## Finding the biaxial strain in the (001) plane that gives InAuPdPt (Pmm2) the wanted Fermi velocity

For InAuPdPt (Pmm2), I'm looking for the biaxial strain in the (001) plane that gives a Fermi velocity of 8.136 ×10⁵ m/s ± 0.020 ×10⁵ m/s, using PBE in GPAW. The runs are limited to the following settings: -1, -0.5, 0, +0.5 and +1 %.

Starting point 0 %, result 8.280 ×10⁵ m/s. Above target. To see which way to go, the next run is at +1 %, with 8.008 ×10⁵ m/s. The last two runs, joined by a straight line, hit the target at roughly +0.53 %. +0.5 % is the nearest setting I can use, and it gives 8.150 ×10⁵ m/s. That meets the target of 8.136 ×10⁵ m/s within the tolerance. The search is finished.